Picking one of the crystals that contain titanium by its formation energy

The task was to find a crystal with a formation energy of -0.678 eV/atom, within 0.090 eV/atom, among 14 crystals that contain titanium. Calculations used MACE-MPA-0 in MACE, one crystal after another.

We started from earlier results. The table gives the mean nearest-neighbour distance for each candidate.

```json
[
  {"candidate": "Zr3HfTi2N6", "structure": "Amm2", "mean nearest-neighbour distance (Å)": 2.20},
  {"candidate": "BaTiSnPbO6", "structure": "Pm", "mean nearest-neighbour distance (Å)": 2.11},
  {"candidate": "HfTi2TaSi4", "structure": "Pmm2", "mean nearest-neighbour distance (Å)": 2.59},
  {"candidate": "TiTaNbC3", "structure": "Imm2", "mean nearest-neighbour distance (Å)": 2.20},
  {"candidate": "TiNbVN3", "structure": "Imm2", "mean nearest-neighbour distance (Å)": 2.09},
  {"candidate": "Ti3Al2Co2", "structure": "C2/m", "mean nearest-neighbour distance (Å)": 2.51},
  {"candidate": "Ti3CN2", "structure": "C2/c", "mean nearest-neighbour distance (Å)": 2.12},
  {"candidate": "RbNaTiO3", "structure": "C2/c", "mean nearest-neighbour distance (Å)": 2.11},
  {"candidate": "Zr4Hf2TiNbO16", "structure": "Imm2", "mean nearest-neighbour distance (Å)": 2.05},
  {"candidate": "Ti2CuRh", "structure": "P4/mmm", "mean nearest-neighbour distance (Å)": 2.67},
  {"candidate": "TiTa8AlC6", "structure": "P-6m2", "mean nearest-neighbour distance (Å)": 2.28},
  {"candidate": "Zr3TiN4", "structure": "Pm-3m", "mean nearest-neighbour distance (Å)": 2.27},
  {"candidate": "Ti4CoIr3Sb4", "structure": "P-43m", "mean nearest-neighbour distance (Å)": 2.60},
  {"candidate": "Ti2MoN3", "structure": "Immm", "mean nearest-neighbour distance (Å)": 2.11}
]
```

Among crystals that contain titanium, a larger mean nearest-neighbour distance had mostly gone with a higher formation energy in earlier results. We used this to choose.

We started with Ti2CuRh. It gave -0.412 eV/atom. Too high. The next candidate needed a smaller mean nearest-neighbour distance. Ti4CoIr3Sb4 had 2.60 Å and gave -0.702 eV/atom. That result lay within the tolerance. This was the crystal looked for, found after two runs.